Searching among films with (100) faces for a target electron affinity

The question is which of 11 films with (100) faces reaches an electron affinity of 4.04 eV, to within 0.10 eV. Each candidate is calculated in turn using PBE in SIESTA. The crystal structures had been relaxed with PBEsol before these calculations. The band gap of each candidate is known from earlier calculations and is listed in the table below.

```
candidate	crystal structure	film	band gap (eV)
TiCdCu2S4(100)	I-42m	8.2 Å	0.56
SrLaGaO4(100)	I4mm	9.6 Å	2.66
LaClO(100)	P4/nmm	4.1 Å	4.73
RbLiS(100)	P4/nmm	6.5 Å	2.12
Cs5Br4Cl(100)	I4/m	16.9 Å	4.38
YSc4N5(100)	C2/m	18.6 Å	0.25
Y2O3(100)	C2/m	11.3 Å	3.71
AlGa2As2N(100)	Imm2	3.7 Å	0.45
GaInO3(100)	C2/m	19.1 Å	1.73
GaIn2P3(100)	I-4m2	4.0 Å	1.62
K2PtH4(100)	I4/mmm	14.2 Å	2.49
```

The choice was guided by earlier results for films with (100) faces, among which those with a larger band gap mostly have a smaller electron affinity. The first candidate is K2PtH4(100), and its electron affinity comes out as 2.19 eV. The value lies below the target. The next candidate, TiCdCu2S4(100), has a smaller band gap of 0.56 eV and gives 5.51 eV. A straight line through the last two results puts the target at a band gap of about 1.41 eV. Of the remaining candidates, GaIn2P3(100) comes nearest (1.62 eV), and it gives 3.63 eV. We stopped after three runs because no untried candidate has a band gap between 0.56 eV and 1.62 eV. According to the results and the search rule, this is the range where the wanted crystal should lie. Among the computed crystals, GaIn2P3(100) was closest, at 3.63 eV.